At what thickness of a film with (110) faces does the mean nearest-neighbour distance of CdSiP2 (I-42d) reach 2.3025 Å, to within 0.0010 Å? Calculations with PET-OMAD-S in UPET answer the question. The calculations can only be run at a fixed set of settings, however: 6, 10, 14 and 18 Å.

At 6 Å, the starting point, the result is 2.2820 Å. The search began at an extreme setting, and the result came out too low. That leaves settings on one side only. Trying 10 Å next gives 2.2952 Å.

We are heading the right way but have not gone far enough, so 18 Å comes next. It gives 2.3074 Å. The runs at 10 Å and 18 Å fall either side of the target, so 14 Å, lying between them, comes next. The result is 2.3024 Å. The result is within the tolerance, so the search finishes after four runs.